A search was made for the share of Br replaced by I that brought the Debye temperature of CsBr (CsCl type) to 134 K, within 1 K, using calculations with PBEsol in Quantum ESPRESSO 7.5. Runs were possible only at the following settings: 0, 25, 75 and 100 %.

The first run, at 100 %, gave 120 K. Since the first run already lay at an end of the range and fell below the target, the remaining choices lay on a single side. The search moved to 25 %, where the result was 134 K. This met the target of 134 K within the tolerance, and no further runs were made.